Target: lattice parameter b of ZrRu3N4 (Cmmm) equal to 8.66 Å, tolerance 0.01 Å. Variable: pressure. Method: r2SCAN. Program: VASP. Runs are available only at the following settings: 0, 3, 6 and 12 GPa.

At 3 GPa, the calculated value is 8.72 Å. As pressure usually shortens the lattice parameters, a value that is too high indicates on which side to continue. The next run uses 6 GPa and yields 8.70 Å. A straight line through the last two runs reaches the target at about 12.0 GPa. The nearest available setting is 12 GPa, which gives 8.64 Å. Since the target of 8.66 Å lies between the results for the adjacent settings 6 GPa and 12 GPa, and neither is within the tolerance, the search stops here. Best result: 12 GPa, with 8.64 Å. The straight line joining both results crosses the target at roughly 10.0 GPa.